At what biaxial strain in the (001) plane does the mean nearest-neighbour distance of Hf6C5 (C2/m) come to 2.247 Å, within 0.001 Å? Calculations with PBEsol in GPAW provide the answer. Only a fixed set of settings could be run, namely 0, +0.8, +1.6 and +2.4 %.

At +0.8 %, the first calculation yielded 2.242 Å.

It is known that stretching a crystal usually moves its atoms apart. Because the current value was too low, this pointed to +2.4 % as the next setting, and the run there gave 2.251 Å.

From a straight line through the previous two runs, I estimated about +1.69 %. The nearest setting available was +1.6 %, where the value came out as 2.247 Å.

This is within the tolerance, so the search ended there after three runs.